## Target volume per atom of Mg3ZnO4 (Pm-3m) and the corresponding pressure

For Mg3ZnO4 (Pm-3m), the pressure that brings the volume per atom to 8.448 Å³ within 0.040 Å³ was sought through calculations with LDA in the unnamed code. The settings available for the runs are limited to 0, 5, 10, 15 and 20 GPa.

The search was begun at 5 GPa, where 8.862 Å³ was obtained. The result up to this point was too high. This, together with the fact that pressure lowers the volume per atom, led to 15 GPa being calculated next, and 8.471 Å³ was obtained. This lies within the tolerance, and the search was ended after two runs.